We set out to find which biaxial strain in the (001) plane gives Ni2Pd2Si3Ge (Pm) a density of 7.464 g/cm³, within 0.005 g/cm³, by calculating with MACE-MPA-0 in MACE. The calculations can only be run at a fixed set of settings, however: -1.5, -1, -0.5 and 0 %.

The opening run is made at 0 % and returns 7.357 g/cm³. At this point the value is too low. It is well established that stretching a crystal usually lowers its density, so -0.5 % is the sensible next step. It gives 7.392 g/cm³. The linear estimate from the two latest runs is about -1.53 %. Running at -1.5 %, the nearest possible setting, gives 7.461 g/cm³. That is within the tolerance, so the search stops here.